For LiV2O4 (spinel), which biaxial strain in the (001) plane brings the strain normal to the plane to -1.7 %, within 0.2 %? Each trial is an r2SCAN calculation in VASP 6.6.1. The available settings are -1.5, -0.75, +0.75 and +1.5 %. There are no runs at any other setting.

We start at -1.5 %. That gives 1.5 %.

We know that a crystal that is stretched in a plane usually gets thinner across it. With the current value too high, that points to -0.75 %, and the run there gives 0.7 %.

On a straight line through the last two results, the target sits at about +1.50 %. At +1.5 %, the nearest setting, we get -1.6 %.

Inside the tolerance. The search finishes after three runs.